The goal is a minimum direct gap of 1.69 eV, to within 0.20 eV, among 12 crystals of three elements. Candidates are calculated one after another with r2SCAN in VASP. Before the property calculations, each structure was relaxed with PBEsol.

The mean atomic mass of each candidate, known beforehand, is listed below.

| candidate | mean atomic mass (u) |
|---|---|
| YNbO4 (I-4m2) | 40.97 |
| BaClF (P4/nmm) | 63.93 |
| Cd5Te4Se (I-4) | 115.14 |
| SiGe2Sn (P-4m2) | 73.01 |
| Al3InAs4 (Amm2) | 61.93 |
| AlIn5P6 (P-4m2) | 65.58 |
| ZnCdSe2 (R3m) | 83.93 |
| B3BiAs2 (P3m1) | 65.21 |
| LuTaO4 (P2/c) | 69.99 |
| K5AgS3 (P-62m) | 44.39 |
| SiGe6O8 (P6_3mc) | 39.46 |
| Si3Sn3N8 (P-6) | 39.46 |

In earlier results for crystals of three elements, mean atomic masses and minimum direct gaps mostly move in opposite directions: a higher mean atomic mass, a smaller minimum direct gap. The selection follows this trend. The first candidate is SiGe6O8, with a minimum direct gap of 3.00 eV. The value exceeds the target, so the next candidate has a higher mean atomic mass. Al3InAs4, at 61.93 u, gives 1.64 eV. That is the crystal sought. Search complete after two runs.